The question is at which biaxial strain in the (010) plane the volume per atom of PdPt2IrSi4 (Pm) reaches 14.70 Å³, within 0.02 Å³. We answer it with r2SCAN calculations in VASP 6.6.1. We can only run the calculation at a fixed set of settings, namely -1, 0, +1 and +2 %.

Starting at 0 %, the result is 14.78 Å³. The value so far is too high. We know that stretching a crystal usually gives it more volume, so the next setting should lie on the side that corrects this. That points to -1 %, which gives 14.66 Å³. Here we run out of settings. The target, 14.70 Å³, falls between the results for -1 % and 0 %, which sit next to each other in the list, yet both miss the tolerance. The nearest is -1 % with 14.66 Å³, and a linear estimate between them puts the target at roughly -0.7 %.